Suppose we need a crystal with an effective electron mass of 0.34 mₑ, within 0.03 mₑ, and we have 14 crystals that contain phosphorus to choose from. The effective electron mass is calculated with PBEsol in VASP 6.6.1, one candidate at a time.

Before we start, it helps to look at what earlier calculations tell us. The following table gives the minimum direct gap for each candidate.

| candidate | structure | minimum direct gap (eV) |
|---|---|---|
| Zn4SiSn3P8 | C2 | 1.2 |
| AlIn4As3P2 | I-4m2 | 0.4 |
| Al2B2PN3 | P3m1 | 1.2 |
| B8SbAsP6 | Amm2 | 1.1 |
| Al2GaInAs3P | Pm | 1.0 |
| Mg2Be4P3N | Cm | 0.6 |
| AlGa4As4P | Imm2 | 0.9 |
| Al2In3As3P2 | Cm | 0.8 |
| Li3PO4 | I4/mmm | 3.4 |
| Zn2GaPN4 | I-4 | 2.9 |
| Th2PIO2 | P4mm | 0.3 |
| GaB4P5 | Cm | 0.5 |
| Li4PC2N3 | Amm2 | 2.1 |
| B6P5N | Cm | 1.6 |

Earlier results for crystals that contain phosphorus show that those with a larger minimum direct gap mostly have a larger effective electron mass as well, and we can use this to guide our choice.

The first candidate is GaB4P5, and the calculation gives an effective electron mass of 0.30 mₑ.

To bring the value up toward the target, we pick a crystal with a larger minimum direct gap, namely Al2In3As3P2 with 0.8 eV. It yields 0.06 mₑ.

With Al2In3As3P2, the value went the wrong way, so the minimum direct gap cannot be the only thing that counts. The search goes on. Since the result is too low, the next candidate should have a larger minimum direct gap. B6P5N, at 1.6 eV, gives 0.34 mₑ.

So this is the crystal we were looking for, with a result close enough to 0.34 mₑ. The search took three runs.